Using PET-OMAD-S in UPET, we calculated the density of one candidate at a time, looking among 10 crystals that contain nitrogen for a value of 8.8 g/cm³ within 0.2 g/cm³. The table below listed the candidates with their mean atomic mass, which was known before the search began.

```
candidate     structure  mean atomic mass (u)
B8Sb3As4N          P3m1                  47.8
Si4GePbN8           R3m                  36.0
Al2In2PN3          Pmm2                  44.6
InAlN2           Pna2_1                  42.5
Y2C3N6             C2/m                  27.1
Rb2Ti2Au2PN3       Fmm2                  73.4
Hf3NbN4            R-3m                  85.6
Zr8Te3SeN8         Imm2                  65.2
Zr2HfTiN4         P-6m2                  58.1
Ta2Zn3CdN6           C2                  62.9
```

The choice was guided by earlier results for crystals that contain nitrogen: among them, a higher mean atomic mass mostly came with a higher density.

1. For the first candidate, Y2C3N6, the calculation gave 3.6 g/cm³.
2. The last value fell short of the target, so Ta2Zn3CdN6, with its higher mean atomic mass of 62.9 u, was calculated next, giving 8.8 g/cm³.

The result was within the tolerance of the target, which identified this crystal as the one sought.